Target: a band gap of 1.089 eV, within 0.080 eV. The candidates are 10 crystals that contain tin. We run HSE06 calculations in VASP 6.6.1, one crystal after another. Structure relaxation was done separately, with PBE+D3(BJ).

Each candidate comes with a known mean atomic mass, shown here.

| candidate | structure | mean atomic mass (u) |
|---|---|---|
| TiSnS4 | P-3m1 | 49 |
| MoSnSeS3 | P3m1 | 65 |
| GeSnCO | P3m1 | 55 |
| GeSnSe2S2 | Pm | 69 |
| ReSnSe2S2 | P3m1 | 88 |
| GeSn3O8 | P2/m | 46 |
| GeSn2Se6 | R-3 | 87 |
| CdCu2SnSe4 | C2 | 84 |
| SnS2 | Fd-3m | 61 |
| GeSn2Te3SeS2 | P3m1 | 93 |

Among crystals that contain tin, a higher mean atomic mass mostly goes with a smaller band gap. This comes from earlier results. It helps us pick the next candidate.

For CdCu2SnSe4, the first candidate, we get 0.000 eV.

Below target. The next choice is GeSnSe2S2, with a lower mean atomic mass of 69 u. Its result is 0.972 eV.

The last two results suggest, by a straight line, a mean atomic mass of about 67 u. Among those left, MoSnSeS3 is nearest with 65 u. It yields 0.000 eV.

MoSnSeS3 went the wrong way. The mean atomic mass alone does not decide the outcome. Since the value is too low, we look for a lower mean atomic mass. TiSnS4 has 49 u. It gives 1.074 eV.

The result is close enough to the target. So this crystal is the one we wanted.